### Finding a crystal with a wanted shear modulus among crystals with the cubic perovskite structure that contain fluorine

Which of 13 crystals with the cubic perovskite structure that contain fluorine has a shear modulus of 43.3 GPa, within 1.0 GPa? We calculate the shear modulus for one candidate at a time with PET-MAD-S 1.6 in UPET.

The table below shows the formation energy of each candidate, as found in earlier calculations.

| candidate | formation energy (eV/atom) |
|---|---|
| MgAgF3 | -2.78 |
| NaMgF3 | -3.49 |
| CsMgF3 | -3.48 |
| KPtF3 | -1.79 |
| CsSnF3 | -2.62 |
| CsPbF3 | -2.72 |
| LiCdF3 | -2.34 |
| CsHgF3 | -2.23 |
| CsZnF3 | -2.77 |
| KBaF3 | -3.23 |
| CsCdF3 | -2.75 |
| KMgF3 | -3.60 |
| RbMgF3 | -3.57 |

In crystals with the cubic perovskite structure that contain fluorine, a higher formation energy tends to come with a lower shear modulus. Earlier results show this, and it steers the next pick.

We start with KMgF3, which gives 53.4 GPa.

Since the value is too high, the next candidate has a higher formation energy. That is KBaF3, with -3.23 eV/atom. Its result is 15.6 GPa.

A straight line through the last two results puts the target at a formation energy of about -3.50 eV/atom. The closest remaining candidate is NaMgF3, at -3.49 eV/atom. It gives 48.6 GPa.

The last two results, joined by a straight line, point to a formation energy of about -3.45 eV/atom. Nearest among the remaining crystals is CsMgF3, with -3.48 eV/atom. Its result is 42.8 GPa.

The target was 43.3 GPa, and this crystal meets it. We stop after four runs.